## Choice of a crystal among crystals that contain indium by minimum direct gap

Which of 10 crystals that contain indium has a minimum direct gap of 0.43 eV, within 0.07 eV? The minimum direct gap is calculated with r2SCAN in VASP 6.6.1, one candidate at a time. Structural relaxation preceded these calculations and used PBE. The table lists the known mean atomic mass of every candidate.

```
candidate     structure  mean atomic mass (u)
Lu2AlGaIn2N6         Pm                 63.36
Cs2InSbBrCl5       I4mm                 75.96
AgInTe2           I-42d                119.47
Zn3GaInO6           R3m                 43.33
Al3InN4              Cm                 31.47
In2Se3             Imm2                 93.31
ScInN2           P4/mmm                 46.95
Sc3InN4            R-3m                 38.21
ScInBN3           P-3m1                 35.43
Al2InP3            P3m1                 43.62
```

Among crystals that contain indium, a higher mean atomic mass has mostly gone with a smaller minimum direct gap in earlier results, and the search uses this as a guide. The first candidate is Sc3InN4, with a minimum direct gap of 2.06 eV. Too high, so the search moves to a higher mean atomic mass. The choice is In2Se3, with 93.31 u, which gives 0.65 eV. The result is too high. A crystal with a higher mean atomic mass follows, AgInTe2 at 119.47 u, and gives 0.42 eV. The result lies within the tolerance, so this crystal is the one sought. The search took three runs.